**The effective electron mass of crystals of space group I-42d: a screening**

Which of 9 crystals of space group I-42d has an effective electron mass of 0.199 mₑ, within 0.020 mₑ? We calculate the effective electron mass with r2SCAN in VASP 6.6.1, one candidate at a time.

The table below lists the minimum direct gap of every candidate, taken from earlier calculations.

| candidate | minimum direct gap (eV) |
|---|---|
| ZnSnP2 | 1.3 |
| NaGaS2 | 3.3 |
| CaLa2S4 | 2.6 |
| MgHgS2 | 1.7 |
| ZnGeAs2 | 0.6 |
| ScInN2 | 2.7 |
| SiO2 | 6.5 |
| SnS2 | 2.4 |
| ZnSnAs2 | 0.3 |

The choice follows a trend from earlier results for crystals of space group I-42d: those with a larger minimum direct gap mostly have a larger effective electron mass.

A first calculation for ZnGeAs2 yields 0.041 mₑ. A larger minimum direct gap should raise the value, so we try MgHgS2 (1.7 eV) and find 0.211 mₑ. That matches the target of 0.199 mₑ, and the search stops after two runs.